Finding the biaxial strain in the (001) plane that gives InP (zinc blende) the wanted minimum optical phonon frequency

I need the biaxial strain in the (001) plane at which InP (zinc blende) has a minimum optical phonon frequency of 304.1 cm⁻¹, with a tolerance of 0.6 cm⁻¹. To find it I ran PBEsol calculations in GPAW at several settings. I can run the calculation at -3, -1.5, +1.5 and +3 % and at no other setting.

The first run, at -1.5 %, gives 302.2 cm⁻¹. That is too low, and one run does not tell me which direction to go, so I tried +3 % next. It gives 283.4 cm⁻¹. That step went the wrong way, so I switched to -3 % on the other side. It gives 305.2 cm⁻¹. I found no setting that works. -3 % and -1.5 % are adjacent settings whose results bracket 304.1 cm⁻¹, yet both miss it by more than the tolerance. The nearer one is -3 %, at 305.2 cm⁻¹. Linear interpolation puts the target at roughly -2.5 %.